A target band gap among crystals of space group P1

The aim is to find, among 11 crystals of space group P1, a crystal whose band gap comes to 0.527 eV within 0.040 eV. The band gap of one candidate at a time is calculated with rev-vdW-DF2 in VASP 6.6.1.

The table below shows the mean nearest-neighbour distance of every candidate, as known from earlier calculations.

```
candidate       mean nearest-neighbour distance (Å)
H2SO3                                        1.1740
Ge3SnSe4S4                                   2.3197
Bi3Sb3Te3Se4S2                               2.8296
SiSbTe2S                                     2.4525
P8TeSe11                                     2.3350
Pd2Pt2TeSe6S                                 2.4245
P8Se11S                                      2.2966
Si2Sb2TeS5                                   2.3170
Ge4Sn4SeS7                                   2.5197
GeSn3Se4S4                                   2.4131
AlIn3Se4                                     2.5494
```

Since earlier results for crystals of space group P1 show that those with a larger mean nearest-neighbour distance mostly have a smaller band gap, the mean nearest-neighbour distance served as a guide in choosing the next candidate.

1. A first calculation, for P8Se11S, returns 1.449 eV.
2. To bring the value down, the search turns to Ge4Sn4SeS7, which has a larger mean nearest-neighbour distance of 2.5197 Å. Its result is 0.989 eV.
3. From a straight line through the previous two points, the target should correspond to a mean nearest-neighbour distance of about 2.7438 Å. The candidate nearest to this is Bi3Sb3Te3Se4S2, with 2.8296 Å, which gives 0.479 eV.
4. Since the value lies below the target, the search moves to a smaller mean nearest-neighbour distance and takes AlIn3Se4 (2.5494 Å), which yields 0.491 eV.

That result matches the target of 0.527 eV, so this crystal is the one that was sought.